## Determination of the pressure at which BaO (rock salt) attains a target density

The aim is to find the pressure at which the density of BaO (rock salt) equals 6.04 g/cm³ to within 0.01 g/cm³. Calculations were performed with r2SCAN in GPAW. Within this data set, the setting takes the values 0, 1, 2 and 4 GPa only.

A first run was made at 4 GPa. It gives 6.18 g/cm³. Because pressure raises the density and the present value is too high, setting 2 GPa was taken next. It gave 6.04 g/cm³. The deviation from the target of 6.04 g/cm³ is within the tolerance, and the search ends after two runs.